For Ta2CN (P3m1), we look for the thickness of a film with (11-20) faces at which the density of states near the Fermi level comes to 0.44 states/eV per atom, within 0.01 states/eV per atom. Each run is a calculation with PBEsol in Quantum ESPRESSO. Calculations are available only at the following settings: 4.8, 6.5, 8.1 and 9.7 Å.

The search begins at 8.1 Å, where the result is 0.46 states/eV per atom. Too high, then. One result alone does not show the direction, so the next run is at 6.5 Å. The result is 0.43 states/eV per atom. With this, the target of 0.44 states/eV per atom is met within the tolerance, and the search is complete.